Screening crystals of space group P3m1 for a target Fermi velocity

The task is to identify, among 12 crystals of space group P3m1, one with a Fermi velocity of 2.331 ×10⁵ m/s within 0.200 ×10⁵ m/s. Calculations with PBE in SIESTA are carried out for one candidate at a time.

The table below gives the known mean atomic mass for every candidate.

| candidate | mean atomic mass (u) |
|---|---|
| InAg2Au | 131.9 |
| FeCuSe2 | 69.3 |
| CoNiCu | 60.4 |
| HfMoN | 96.1 |
| ZrWN | 96.4 |
| CdSnN2 | 64.8 |
| MnCoPd | 73.4 |
| TiAl2Ni | 40.1 |
| CoNiPd | 74.7 |
| Cu2AgRu | 84.0 |
| VWC | 82.3 |
| CoCuPt | 105.9 |

Earlier results for crystals of space group P3m1 show that those with a higher mean atomic mass mostly have a higher Fermi velocity, and this guides the choice of candidates. The first candidate is CoCuPt, whose Fermi velocity comes out as 3.509 ×10⁵ m/s. The result lies above the target. Accordingly, HfMoN was selected, whose mean atomic mass of 96.1 u is lower. Its calculation yielded 5.517 ×10⁵ m/s. For HfMoN, the rule of thumb did not hold: the result moved away from the target. Evidently more than the mean atomic mass is involved, and the search proceeds. Because the result is too high, a candidate with a lower mean atomic mass followed, namely FeCuSe2 with 69.3 u. The calculated value is 1.754 ×10⁵ m/s. A straight line through the last two results places the target at a mean atomic mass of about 73.4 u. Of the remaining candidates, MnCoPd comes nearest, at 73.4 u, and it gave 2.234 ×10⁵ m/s. The result matches the target of 2.331 ×10⁵ m/s, so this is the crystal that was looked for.